## Selecting from crystals that contain arsenic by density of states near the Fermi level

Target: a density of states near the Fermi level of 0.537 states/eV per atom ± 0.030 states/eV per atom, sought among 14 crystals that contain arsenic. Each candidate is a separate LDA calculation in SIESTA. Values of mean nearest-neighbour distance from earlier calculations are listed for every candidate below.

| candidate | structure | mean nearest-neighbour distance (Å) |
|---|---|---|
| Ga4AsPN2 | P3m1 | 2.095 |
| GaBAsN | Pmm2 | 1.816 |
| Zn6As3P | R-3m | 2.442 |
| Zn4As2S | P3m1 | 2.315 |
| TaAsCl | P-6m2 | 2.594 |
| Ta2Nb3As5 | R-3m | 2.596 |
| SrFe2As2 | I4/mmm | 2.465 |
| TaAsI | P-6m2 | 2.693 |
| BSbAs2 | P-3m1 | 2.314 |
| GaInAsN | P3m1 | 2.123 |
| KCo2SbAs | I4mm | 2.501 |
| SiPbAs2 | I-42d | 2.514 |
| MoAs | I4_1md | 2.533 |
| TiAs | NiAs type | 2.568 |

The choice was guided by earlier results for crystals that contain arsenic: where the mean nearest-neighbour distance is larger, the density of states near the Fermi level is mostly higher as well.

Zn4As2S is calculated first and gives 0.099 states/eV per atom. The value is below the target, so TaAsI is chosen for its larger mean nearest-neighbour distance of 2.693 Å. Its result is 0.524 states/eV per atom. The result for TaAsI, 0.524 states/eV per atom, satisfies the target, and the search ends after two runs.